# Search over biaxial strain in the (0001) plane for a specified mean nearest-neighbour distance of MoN (P6_3mc)

The task is to find the biaxial strain in the (0001) plane at which the mean nearest-neighbour distance of MoN (P6_3mc) reaches 2.1590 Å, to within 0.0008 Å. Calculations with PBE in VASP 6.6.1 are used to answer it. For this study, calculations are possible at -1.2, 0, +1.2 and +2.4 % and at no other setting.

The first run, at -1.2 %, gives 2.1431 Å. It is known that stretching a crystal usually moves its atoms apart. As the present value is too low, the next run uses 0 %, which returns 2.1483 Å. On a linear estimate the target lies at roughly +2.5 %, so the next run was at +2.4 %. It gives 2.1588 Å. This is within tolerance of the target, so the search ends after three runs.